Among 10 crystals that contain indium, one with a band gap of 0.227 eV, within 0.050 eV, is sought. Calculations use PBEsol in GPAW 26.7.0, for one candidate at a time. The geometries come from an earlier relaxation with PBE.

The known mean atomic mass of the candidates is as follows.

\begin{tabular}{lr}
\hline
candidate & mean atomic mass (u) \\
\hline
MnIn4 (Im-3m) & 103 \\
Ga2InN3 (P3m1) & 49 \\
GaIn2Sb3 (P3m1) & 111 \\
Sc3InN4 (Cmmm) & 38 \\
In6SbAsP4 (C2) & 84 \\
AlInP2 (P-4m2) & 51 \\
Zn3AlGa2In3O12 (Cm) & 43 \\
AlIn3O6 (Cm) & 47 \\
Al3In (Pmmm) & 49 \\
Ga3InSb4 (Pm) & 101 \\
\hline
\end{tabular}

The choice follows a trend seen in earlier results for crystals that contain indium. Those with a higher mean atomic mass mostly have a smaller band gap.

1. The first candidate is MnIn4. Its band gap comes out at 0.000 eV.
2. This lies below the target. We therefore try Ga3InSb4, whose mean atomic mass is lower, at 101 u. Its result is 0.000 eV.
3. The result is too low. We turn to a lower mean atomic mass and choose In6SbAsP4 (84 u). It yields 0.000 eV.
4. The value falls short of the target. A lower mean atomic mass is called for. Ga2InN3 has 49 u and gives 0.223 eV.

This crystal meets the target of 0.227 eV. No more candidates need testing.